Among 9 crystals of space group R3m, the search looks for a minimum direct gap of 4.2 eV, allowing 0.2 eV. Each candidate is calculated separately with PBE0@PBE in GPAW 26.7.0. All calculations start from structures relaxed earlier with PBE.

Candidates, with their mean atomic mass as already known:

```
candidate  mean atomic mass (u)
InBN2                     38.41
CsLiTa2O6                 59.77
MgCdTeS                   74.09
BiSb                     165.37
KNbO3                     36.00
GaInAsP                   72.61
K2TaNbO6                  44.80
CaMgTeSe                  67.74
RbAgIBr                  100.04
```

Previous results on crystals of space group R3m indicate that the minimum direct gap is mostly smaller when the mean atomic mass is higher. This trend directs the search. For BiSb, the first candidate, the minimum direct gap is 1.0 eV. The value is too low. The candidate RbAgIBr has a lower mean atomic mass, 100.04 u, and its result is 4.1 eV. With this result inside the tolerance, the crystal is identified and the search is complete after two runs.